Runs with PBEsol in VASP were carried out on HfSnO4 (R-3m) to find the pressure that gives a minimum direct gap of 2.82 eV, within 0.01 eV. Runs are possible at 0, 2.5, 5 and 7.5 GPa and at no other settings.

A first run was made at 0 GPa, giving 2.79 eV.

As the value from the first run, made at the edge of the available settings, was too low, only settings on one side are left to be considered. The run with 5 GPa gives 2.85 eV.

Drawing a straight line through the last two results gives about 2.5 GPa for the target. At 2.5 GPa, the nearest setting available, 2.82 eV was found.

The result lies within the tolerance of the target, and no further runs are made. In total, three runs were required.